We searched for the share of Ti replaced by Sn at which TiO2 (I4_1/amd) had a lattice parameter a of 3.8054 Å, allowing a deviation of 0.0100 Å. All runs used rigid-ion Morse in LAMMPS. We restricted ourselves to 0, 25, 50, 75 and 100 %, because no calculations could be carried out at any other setting.

As a starting point we chose 50 %. The result was 3.8801 Å. The result was too high. With only one point we could not know which way to go, so a second run at 0 % followed. It gave 3.7610 Å. We drew a straight line through the last two results. It crossed the target at about 19 %, so we ran the nearest available setting, 25 %, and got 3.8113 Å. Since this was close enough to the target of 3.8054 Å, no further runs were needed.